The question is at which pressure the lattice parameter c of AlB3N4 (Pmm2) reaches 4.690 Å, within 0.001 Å. Calculations with PBE+D3(BJ) in VASP answer it. Calculations are available only at 0, 1.5, 3 and 4.5 GPa.

The first run is at 3 GPa. It gives 4.696 Å. The last value was too high. It is known that pressure usually shortens the lattice parameters. We therefore try 4.5 GPa. With this setting the result is 4.690 Å. This value, 4.690 Å at 4.5 GPa, lies within the tolerance. The search ends here after two runs.